We screen 14 crystals of space group R32 for a band gap of 3.7 eV, with a tolerance of 0.2 eV. Each calculation uses LDA in Quantum ESPRESSO and treats a single candidate. The geometries come from an earlier relaxation with PBEsol. Each candidate is listed with its known mean atomic mass.

| candidate | mean atomic mass (u) |
|---|---|
| SrSc2SnO6 | 39.2 |
| BaSc2ZrO6 | 41.4 |
| ScGaO3 | 32.5 |
| Hf3Nb3Si2 | 108.8 |
| Ta3Nb3Si2 | 109.7 |
| GaInO3 | 46.5 |
| LaSc3B4O12 | 25.5 |
| AlInO3 | 38.0 |
| Sc2ZrPbO6 | 48.4 |
| Zr2CdHgS6 | 68.8 |
| Fe4Se3S3 | 55.6 |
| SrSc2HfO6 | 45.2 |
| AlGaO3 | 28.9 |
| LaScO3 | 46.4 |

Previous results on crystals of space group R32 indicate that the band gap is mostly smaller where the mean atomic mass is higher. The search relies on this trend. Hf3Nb3Si2 is calculated first. The result is 0.0 eV. The result undershoots. A lower mean atomic mass should help, so we take LaScO3 (46.4 u). It returns 3.7 eV. This crystal is therefore the one sought, and the search ends.